This search seeks the biaxial strain in the (0001) plane for which the minimum direct gap of HfCdB2O6 (R-3) equals 6.22 eV within 0.02 eV. All runs are HSE06@PBE calculations in GPAW 26.7.0. Before these calculations, the structures were relaxed with PBEsol. Only the settings 0, +0.8, +1.6 and +2.4 % are available for calculation.

At 0 %, the first run yields 6.35 eV.

At the starting setting, which lies at one end of the range, the value came out too high. All remaining candidates lie on one side of this setting. Of these, +0.8 % was run next. Its result is 6.23 eV. The target is met within the tolerance. The search ends with this run.